# The biaxial strain in the (100) plane that gives GeSiC2 (P-4m2) a chosen Young's modulus

This entry records a search for the biaxial strain in the (100) plane at which GeSiC2 (P-4m2) attains a Young's modulus of 390.0 GPa to within 2.0 GPa, using PBEsol in Quantum ESPRESSO. Calculations for this entry are available only at -2, -1, 0, +1 and +2 %.

At -2 %, the starting point, the calculation yields 414.2 GPa. Too high at the extreme setting, so the next run moves inward. At 0 % the result is 394.2 GPa. The last step went the right way but not far enough, so the next run is at +2 %, further on, and gives 370.0 GPa. Since the target falls between the values found at 0 % and at +2 %, +1 % is tried next. It gives 382.5 GPa. Although 0 % and +1 % are adjacent settings whose results enclose the target of 390.0 GPa, neither falls within the tolerance, so the search finds no match. Of the two, 0 % comes closest at 394.2 GPa. A linear interpolation between them suggests the target would be reached near +0.4 %.

The following table gathers all of these runs in the order in which they were carried out.

| strain (%) | Young's modulus (GPa) |
|---|---|
| -2 | 414.2 |
| 0 | 394.2 |
| 2 | 370.0 |
| 1 | 382.5 |